Task: find which of 16 films with (10-10) faces has a surface energy of 1.757 J/m², within 0.060 J/m². The surface energy is calculated for one candidate at a time with MACE-MPA-0 in MACE.

The following mean nearest-neighbour distances come from earlier calculations on the candidates.

```
candidate        crystal structure    film  mean nearest-neighbour distance (Å)
HfNi2Sb(10-10)            P6_3/mmc   7.2 Å                               2.4828
InP(10-10)                wurtzite   3.6 Å                               2.5210
GaSe(10-10)              NiAs type   9.8 Å                               2.7242
Pd6SiGe2(10-10)              P-62m  17.4 Å                               2.5099
CoSn(10-10)                 P6/mmm   6.1 Å                               2.5315
Ti2InN3(10-10)               P-3m1  10.6 Å                               2.0005
AlN(10-10)                P6_3/mmc   8.6 Å                               1.8810
MgO(10-10)                wurtzite  11.4 Å                               1.9486
NaNbS2(10-10)             P6_3/mmc   5.9 Å                               2.5512
MgTe(10-10)               wurtzite  12.0 Å                               2.7650
TaN(10-10)                   P-62m  15.1 Å                               2.0211
Ni2Pd(10-10)             CdI2 type   6.9 Å                               2.4519
Zn2Ag(10-10)              P6_3/mmc   4.4 Å                               2.6642
Ti2NCl(10-10)                P-3m1   7.9 Å                               2.1786
NiAu(10-10)                   R-3m   4.9 Å                               2.5159
NiPd(10-10)                   R-3m   6.1 Å                               2.4992
```

For films with (10-10) faces, the surface energy is mostly lower where the mean nearest-neighbour distance is larger, according to earlier results. The next candidate is chosen on this basis.

1. First, NiAu(10-10) is calculated. Its surface energy is 1.017 J/m².
2. Next, with a smaller mean nearest-neighbour distance: Ti2NCl(10-10) (2.1786 Å), giving 0.839 J/m².
3. Ti2NCl(10-10) runs against the heuristic: its result lies further from the target. Other factors than mean nearest-neighbour distance matter, so the search continues. To raise the result, MgO(10-10) is tried, with a smaller mean nearest-neighbour distance of 1.9486 Å. It gives 1.293 J/m².
4. This is too low, so the next candidate has a smaller mean nearest-neighbour distance: AlN(10-10), with 1.8810 Å. It gives 1.700 J/m².

The crystal therefore meets the target 1.757 J/m², which completes the search.